The aim here is to find the biaxial strain in the (001) plane at which Ba2YCu3O7 (Pmmm) has a volume per atom of 13.102 Å³, within 0.010 Å³. The volume per atom was calculated with r2SCAN in the unnamed plane-wave code. Only the settings -1, -0.5, 0, +0.5 and +1 % are accessible in these calculations.

We started at 0 %, which gives 13.212 Å³. At this point the value is too high. It is known that stretching a crystal usually gives it more volume. Following this, we chose -1 %, which gives 13.067 Å³. With the target between the values at -1 % and 0 %, the next setting is -0.5 %, between the two, giving 13.141 Å³. Settings -1 % and -0.5 % are adjacent, and their results enclose the target of 13.102 Å³. Neither is close enough, however. The best available choice is -1 %, which gives 13.067 Å³. Drawing a straight line between the two results, one would expect the target near -0.76 %.

All of the runs described in this section are summarized below, in the sequence in which they were performed.

| strain (%) | volume per atom (Å³) |
|---|---|
| 0 | 13.212 |
| -1 | 13.067 |
| -0.5 | 13.141 |